Which of 11 crystals that contain zinc has a minimum direct gap of 0.6 eV, within 0.1 eV? We calculate the minimum direct gap one candidate at a time with HSEsol in VASP. Prior relaxation of the structures used r2SCAN.

Known values of mean atomic mass for the candidates are as follows.

```
candidate,mean atomic mass (u)
ZnAlAsS (R3m),50
ZnWO4 (P2/c),52
Zn5HgTe5S (P3m1),100
MgZn3Se2S2 (P3m1),55
Zn3CdSe2S2 (P3m1),66
ZnSnAs2 (I-42d),83
Zn3Te2Se (Imm2),88
ZnSnSb2 (I-42d),107
ZnSnP2 (I-42d),62
ZnO (rock salt),41
ZnIn2SnO6 (P-6m2),51
```

The choice of the next candidate follows a trend seen in earlier results for crystals that contain zinc: a higher mean atomic mass mostly accompanies a smaller minimum direct gap.

The first candidate is Zn3Te2Se, with a minimum direct gap of 1.9 eV. The value is too high. Next comes ZnSnSb2, with a higher mean atomic mass of 107 u, giving 0.4 eV. A straight line through the last two results puts the target at a mean atomic mass of about 104 u. Of the remaining candidates, Zn5HgTe5S comes nearest (100 u) and gives 0.6 eV. The search concludes with this crystal, which matches the target.